### Identification of a crystal of prescribed bulk modulus among crystals that contain silicon

For 9 crystals that contain silicon, the bulk modulus is computed one by one with PBE using Quantum ESPRESSO 7.5, until a value of 34.9 GPa within 4.0 GPa is found.

For each candidate, the volume per atom from earlier calculations is given in the table below.

| candidate | structure | volume per atom (Å³) |
|---|---|---|
| SiO2 | Fd-3m | 17.332 |
| Ca2Si | antifluorite | 30.631 |
| TiSiC2 | P3m1 | 11.790 |
| PtSi | Pnma | 15.332 |
| SiGeN2O | P2_1 | 13.201 |
| SiGe | zinc blende | 21.920 |
| RuSi | P2_13 | 13.289 |
| SiSnC2 | P6_3mc | 13.342 |
| ZrSiC2 | P3m1 | 13.448 |

The choice is guided by earlier results for crystals that contain silicon, in which the bulk modulus is mostly lower where the volume per atom is larger.

The first candidate is RuSi, and its bulk modulus comes out as 205.8 GPa. The value exceeds the target. Next, Ca2Si is chosen for its larger volume per atom (30.631 Å³), and 37.1 GPa is obtained. The search is ended here, since this crystal is the one sought. It was found after two runs.